Adjusting the volume per atom of IrO2 (rutile) by pressure

For IrO2 (rutile), the task is to locate the pressure that gives a volume per atom of 10.465 Å³, with a tolerance of 0.009 Å³. The runs are done with PET-MAD-S 1.6 in UPET 0.3.1. It is worth keeping in mind that the runs are limited to a fixed set of settings, namely 0, 1.5, 3 and 4.5 GPa.

At 0 GPa, the starting point, the result is 10.643 Å³. As pressure lowers the volume per atom, and the present value is too high, the search moves towards 3 GPa. With this setting we obtain 10.523 Å³. The linear estimate from the last two runs is about 4.4 GPa. The nearest available setting is 4.5 GPa, and there the value is 10.466 Å³. The result therefore meets the target of 10.465 Å³ within the tolerance, and we end the search.